At which pressure does the band gap of ScGaIn2N4 (P3m1) reach 0.93 eV, within 0.01 eV? This is answered here by calculations with PBE in VASP. For reference, the available settings are 0, 2.5, 5, 7.5 and 10 GPa, and no others.

The search starts at 0 GPa, with a result of 0.82 eV.

Since the first run already used the outermost setting and fell short, only one side of the range is left to try. With 5 GPa, the value comes out at 0.94 eV.

This meets the target: at 5 GPa, the value is 0.94 eV, after two runs in all.